A target formation energy among crystals that contain rhenium

The goal is a crystal with a formation energy of -0.14 eV/atom, within 0.03 eV/atom. The candidates are 14 crystals that contain rhenium. We compute them one after another with PBE+D3(BJ) in GPAW. Earlier calculations give the mean nearest-neighbour distance of each candidate, as listed below.

| candidate | mean nearest-neighbour distance (Å) |
|---|---|
| ReSn3S8 (P-6m2) | 2.55 |
| ReW3Se8 (P-6m2) | 2.53 |
| ReMo3Se4S4 (P-6m2) | 2.45 |
| ReMoSe2S2 (P3m1) | 2.44 |
| ReWMo2Se8 (Pmm2) | 2.52 |
| ReW3Se7S (P3m1) | 2.51 |
| ReW3Te6Se2 (Pm) | 2.66 |
| ReMo3Se7S (P3m1) | 2.50 |
| Nb3ReSe4S4 (P3m1) | 2.50 |
| ReSnSe2S2 (P3m1) | 2.56 |
| Re2SeS3 (Pm) | 2.41 |
| NbReWMoS8 (Pmm2) | 2.40 |
| NbReSeS3 (P3m1) | 2.44 |
| Re2W2TeSe7 (P3m1) | 2.54 |

In earlier results for crystals that contain rhenium, a larger mean nearest-neighbour distance usually accompanies a higher formation energy. Candidates are chosen with this in mind.

We compute ReW3Se8 first and obtain -0.44 eV/atom. The result undershoots. A larger mean nearest-neighbour distance should help, so we take ReW3Te6Se2 (2.66 Å). It returns -0.14 eV/atom. With this result inside the tolerance, the search identifies this crystal and stops.